The aim is to find the pressure at which the lattice parameter c of CaCN2 (R-3m) reaches 14.7427 Å, within 0.0050 Å. This is determined by calculations with r2SCAN in GPAW 26.7.0. Of all conceivable settings, runs are possible only at 0, 5, 10 and 20 GPa.

An initial calculation at 10 GPa resulted in 14.7113 Å. It is known that pressure usually shortens the lattice parameters. Because the current value is too low, 0 GPa was chosen next, and it yielded 14.8065 Å. Joining the last two results by a straight line puts the target at roughly 6.7 GPa. At 5 GPa, the nearest available setting, the result was 14.7416 Å. The required value of 14.7427 Å is reproduced within the tolerance. No further settings were tried.